The aim is to establish, by PBEsol calculations in VASP, the biaxial strain in the (001) plane at which the volume per atom of Na3AgS2 (Ibam) equals 22.98 Å³ to within 0.02 Å³. For this study, calculations are possible at -0.5, 0, +0.5 and +1 % and at no other setting.

We began at 0 %, which gives 22.75 Å³.

It is known that stretching a crystal usually gives it more volume. As the present value is too low, the next run uses +1 %, which returns 22.97 Å³. This is within tolerance of the target, so the search ends after two runs.